# The lattice parameter b of HfSnO4 (Cmmm) as a function of pressure

Calculations with WC in GPAW 26.7.0 serve to establish the pressure at which HfSnO4 (Cmmm) attains a lattice parameter b of 6.75 Å, within 0.01 Å. The available runs are restricted to the settings 0, 2.5, 5 and 7.5 GPa.

The search starts at 0 GPa, where the result is 6.83 Å. The last value was too high. Because pressure usually shortens the lattice parameters, the search continued at 5 GPa, where the value is 6.77 Å. A straight line through the last two runs reaches the target at about 6.7 GPa. The nearest available setting is 7.5 GPa, which gives 6.74 Å. The value is within the tolerance of the target, so the search stops here, after three runs in total.

A record of all runs, in the sequence performed, is given in the table below.

| pressure (GPa) | b (Å) |
|---|---|
| 0 | 6.83 |
| 5 | 6.77 |
| 7.5 | 6.74 |